This search looks for the biaxial strain in the (001) plane at which the minimum direct gap of PtSnS4 (P2/m) comes to 1.074 eV, to within 0.008 eV. PBE+D3(BJ) calculations, run in VASP 6.6.1. We can compute at -2.25, -1.5, -0.75 and 0 %, and at no setting in between.

At 0 % the result is 1.114 eV. Too high on the first run, which already used an extreme setting. The search can only continue on the opposite side. -1.5 % gives 1.019 eV.

The last two runs put the target at about -0.63 % on a straight line. The closest setting, -0.75 %, gives 1.071 eV. The target is met within tolerance after three runs. No further runs.